We search 15 crystals of space group Pmm2 for a minimum direct gap of 1.681 eV, within 0.100 eV, calculating one candidate after another with LDA in VASP. For each candidate, the volume per atom is already known from earlier calculations, as listed here.

```json
[
  {"candidate": "Zr3HfO8", "volume per atom (Å³)": 10.745},
  {"candidate": "Al3Ga3As2P4", "volume per atom (Å³)": 20.674},
  {"candidate": "AlGaAsP", "volume per atom (Å³)": 21.072},
  {"candidate": "KLaZr2O6", "volume per atom (Å³)": 13.707},
  {"candidate": "Zr3SiO8", "volume per atom (Å³)": 10.355},
  {"candidate": "BeCdTeSe", "volume per atom (Å³)": 24.148},
  {"candidate": "Al3InAs4", "volume per atom (Å³)": 23.608},
  {"candidate": "Ba2TiSnO6", "volume per atom (Å³)": 13.018},
  {"candidate": "InB3PN3", "volume per atom (Å³)": 11.885},
  {"candidate": "LiLaSn2O6", "volume per atom (Å³)": 12.953},
  {"candidate": "Zr2HfTiO8", "volume per atom (Å³)": 10.429},
  {"candidate": "Zr2SnPbO6", "volume per atom (Å³)": 13.967},
  {"candidate": "Zr2TiSiO8", "volume per atom (Å³)": 10.053},
  {"candidate": "Si3Ge4Sn", "volume per atom (Å³)": 22.640},
  {"candidate": "Al3B5N8", "volume per atom (Å³)": 10.318}
]
```

In earlier results for crystals of space group Pmm2, the minimum direct gap was mostly smaller where the volume per atom was larger. This tells us which candidate to try next.

1. The first calculation, for Ba2TiSnO6, gives a minimum direct gap of 2.605 eV.
2. Above the target, so a larger volume per atom is next: Al3Ga3As2P4 with 20.674 Å³. Result: 1.365 eV.
3. The result falls short, so we pick Zr2SnPbO6, whose volume per atom is smaller at 13.967 Å³. We get 1.664 eV.

So this crystal is the one we were looking for.